## The maximum zone-centre phonon frequency without LO shift across crystals of space group R3m and how to hit a target

This section looks for a crystal among 11 crystals of space group R3m whose maximum zone-centre phonon frequency without LO shift is 317.9 cm⁻¹, give or take 20.0 cm⁻¹. Candidates are calculated one by one with PW91 in SIESTA. From earlier calculations, we have the following values of volume per atom for the candidates.

| candidate | volume per atom (Å³) |
|---|---|
| TiWCN | 10.3 |
| TaAlWC | 14.3 |
| In2SbP | 31.7 |
| GaInSbAs | 30.2 |
| In2AsP | 28.4 |
| GaBP2 | 16.4 |
| GaInSbP | 28.6 |
| AlInO3 | 11.4 |
| MgGeN2 | 12.6 |
| MgSiN2 | 11.2 |
| MgSnN2 | 14.8 |

Earlier work on crystals of space group R3m suggests a helpful rule for them: where the volume per atom is larger, the maximum zone-centre phonon frequency without LO shift is mostly lower. This guides the choice.

Starting with GaInSbAs, the calculation gives 229.9 cm⁻¹.

That is too low, so we turn to a crystal with a smaller volume per atom: GaInSbP, whose volume per atom is 28.6 Å³. It gives 319.0 cm⁻¹.

That meets the target: GaInSbP gives 319.0 cm⁻¹, after two runs in total.